Which of 12 crystals that contain bismuth has a shear modulus of 54.8 GPa, within 2.0 GPa? We calculated the shear modulus one candidate at a time with PET-OMat-S in UPET 0.3.1. Earlier calculations provide the volume per atom for the candidates, as summarised in the table.

```
candidate           volume per atom (Å³)
ScAlBi2O6 (R3)                     12.71
AlNi6Bi (Pmm2)                     12.61
SmInRh2Bi (I4mm)                   23.01
Na6BiP (P-3m1)                     27.87
PtBi (CsCl type)                   21.82
Al3BiSb2 (I-4m2)                   31.28
GeBi2Te2Se2 (R-3m)                 28.84
NaBiP2Se6 (P2_1)                   26.92
Ag3Au2Bi (R32)                     19.97
Al2Ga2Bi3As (Fmm2)                 30.87
InCo6BiN2 (P4/mmm)                 11.94
Ti4Al2BiSb (Pmm2)                  18.53
```

Among crystals that contain bismuth, a larger volume per atom has mostly gone with a lower shear modulus in earlier results, and this guides which candidate to try.

For Al3BiSb2, the first candidate, the shear modulus is 26.4 GPa. This is too low, so we turned to a crystal with a smaller volume per atom: Ag3Au2Bi, whose volume per atom is 19.97 Å³, gives 16.5 GPa. With Ag3Au2Bi the value moved the wrong way, so the volume per atom is not the only factor at work, and we carried on with the remaining candidates. Since the result is too low, we chose InCo6BiN2, whose volume per atom is smaller at 11.94 Å³, and obtained 63.9 GPa. A linear estimate from the last two results points to a volume per atom of about 13.48 Å³. Among those left, ScAlBi2O6 (12.71 Å³) is closest, with a result of 55.9 GPa. This lies within the tolerance around the target of 54.8 GPa, so this crystal is the one sought, found after four runs.